We want the density of YNiSb (half-Heusler) to come to 7.13 g/cm³, give or take 0.02 g/cm³, and we look for the biaxial strain in the (001) plane that does this. Each run is an r2SCAN calculation in VASP. The available settings are -1.6, -0.8, 0, +0.8 and +1.6 %, and no others can be used for a run.

The starting run at 0 % comes out at 7.05 g/cm³. The value so far is too low. Since stretching a crystal usually lowers its density, the next run uses -1.6 %, which gives 7.22 g/cm³.

Drawing a straight line through the last two points, we expect the target at about -0.75 %. At -0.8 %, the nearest setting we can use, the result is 7.14 g/cm³. Since this lies within the tolerance, we stop here.